Target: an electron affinity of 4.26 eV for ZnO (wurtzite), to within 0.02 eV, by varying the thickness of a film with (11-20) faces. Calculations were done with HSE06@PBE in GPAW 26.7.0. Relaxation of the structures had been done with PBE ahead of these runs. The settings open to us are limited to 4.9, 6.6, 8.2 and 9.9 Å.

Starting at 8.2 Å, we obtain 4.63 eV. Too high, but a single run gives no direction, so we added a run at 6.6 Å. It gives 4.54 eV. That step went the right way but not far enough, so we moved on to 4.9 Å, which gives 4.26 eV. That falls within the tolerance, which ends the search after three runs.